**The thickness of a film with (001) faces at which Co2Si (Pnma) reaches a target mean nearest-neighbour distance**

The aim was to find the thickness of a film with (001) faces that brings the mean nearest-neighbour distance of Co2Si (Pnma) to 2.2891 Å, within 0.0002 Å. The calculations used CHGNet 0.3.0 in the chgnet package. The accessible settings are restricted to 3.5, 7, 10.5 and 13.9 Å.

At 13.9 Å, the first calculation gave 2.2885 Å. Starting at the limit of the range, the first run gave too low a value. The remaining settings all lie on one side of it. Of these, 7 Å comes next. Its run gives 2.2983 Å. The target lies between the results at 7 Å and 13.9 Å, so the next run was at 10.5 Å, between them. It gave 2.2890 Å. This meets the tolerance. In total, the search required three runs.